Among 10 crystals of space group Amm2, which one has a formation energy of -0.4502 eV/atom, within 0.1000 eV/atom? We calculate the formation energy one candidate at a time with SevenNet-0 in SevenNet.

Earlier calculations provide the volume per atom for all of the candidates, collected in this table:

| candidate | volume per atom (Å³) |
|---|---|
| AuPd5Sn2 | 17.02 |
| LiMg14Hf | 22.44 |
| PbZrO3 | 15.23 |
| KLaTi2O6 | 12.33 |
| KLaZr2O6 | 14.78 |
| BaTiO3 | 13.61 |
| KLaHf2O6 | 14.11 |
| NaLiCl2O8 | 13.64 |
| Al2GaBP3N | 15.91 |
| Al2GaBSb3N | 21.57 |

So, going by earlier results for crystals of space group Amm2, a larger volume per atom mostly means a higher formation energy, and that is how the candidate is chosen.

Our first pick is BaTiO3. It comes out at -3.1403 eV/atom. Since that is too low, Al2GaBSb3N, with a larger volume per atom of 21.57 Å³, is next. Result: -0.0376 eV/atom. The result is too high, so a crystal with a smaller volume per atom comes next: AuPd5Sn2, with a volume per atom of 17.02 Å³. It gives -0.4382 eV/atom. With -0.4382 eV/atom, AuPd5Sn2 meets the target of -0.4502 eV/atom. The search took three runs.